For ZrTiSnSe6 (single layer), which biaxial strain in its plane gives a minimum direct gap of 0.45 eV, within 0.01 eV? We answer this with calculations in SIESTA, using PBEsol. The calculations use structures that had previously been relaxed with r2SCAN. Only the settings -1.2, 0, +1.2 and +2.4 % are available for calculation.

We begin at +2.4 %, which gives 0.68 eV. With the first setting already at the limit of the range and its result too high, every remaining candidate lies on one side. Next in line is 0 %, with a result of 0.54 eV. A linear estimate from the last two runs puts the target at roughly −1.5 %. We therefore run at −1.2 %, the closest available setting, and obtain 0.44 eV. The value lies inside the tolerance, so the search finishes with three runs.